At which biaxial strain in the (0001) plane does BaTiO3 (R3m) reach a band gap of 2.368 eV, within 0.010 eV? We determine this by PBE calculations with FLEUR. The crystal structures had been relaxed with PBEsol before these calculations. Each run must use one of the settings 0, +1.5, +3 and +4.5 %. Other settings are not available.

The first run, at +3 %, gives 2.549 eV. The result lies above the target. Since one run gives no direction, we probe at +4.5 % and get 2.598 eV. That moved away from the target, so the next run is at +1.5 %, on the other side. Result: 2.463 eV. A straight line through the last two runs reaches the target at about -0.6 %. The nearest available setting is 0 %, which gives 2.364 eV. With this, the target of 2.368 eV is met within the tolerance, and the search stops.